Target band gap for BN (P6_3/mmc) and the strain along [1-100] under uniaxial stress that yields it

This entry searches for the strain along [1-100] under uniaxial stress at which BN (P6_3/mmc) has a band gap of 3.381 eV, within 0.010 eV. All runs use rev-vdW-DF2 in VASP. Runs are available only at -3, -1.5, 0, +1.5 and +3 %.

The first run is at 0 %. It gives 3.487 eV. Too high. A second run at +1.5 % shows which way to go. It gives 3.425 eV. A linear estimate from the last two runs puts the target at about +2.6 %. The next run is at +3 %, the nearest setting. Result: 3.356 eV. Result: no setting found. The target, 3.381 eV, sits between the values for the neighbouring settings +1.5 % and +3 %. +3 % is nearest with 3.356 eV. A linear estimate places 3.381 eV at about +2.5 %.

The runs above are collected in the following table, oldest first.

```
strain (%)  band gap (eV)
0                   3.487
1.5                 3.425
3                   3.356
```